Finding a match in elastic constant C12 among crystals of space group I-4m2

I wanted one of 8 crystals of space group I-4m2 with an elastic constant C12 of 28.64 GPa, within 4.00 GPa. The candidates were calculated one by one with PBEsol in the unnamed code. Earlier calculations give the following volume per atom for the candidates:

```
candidate    volume per atom (Å³)
TiTa2NbC4                    10.7
Zr2HfAlN4                    11.1
Hf4CN2                       13.3
MgZn2Hg2Te5                  31.6
Al2CuAsSe2                   21.8
Mg5Te4S                      30.8
NbWO4                        11.1
Zn3Cd2SeS4                   21.9
```

Looking at earlier results for crystals of space group I-4m2, those with a larger volume per atom tend to have a lower elastic constant C12. I used that to pick candidates.

Starting with Zr2HfAlN4, the calculated elastic constant C12 is 119.60 GPa. Since the result is above the target, I picked a crystal with a larger volume per atom, Zn3Cd2SeS4 with 21.9 Å³, and got 36.15 GPa. That's too high, so next is a crystal with a larger volume per atom: Mg5Te4S, at 30.8 Å³. It gives 26.16 GPa. This one meets the target of 28.64 GPa, so the search ends here after three runs.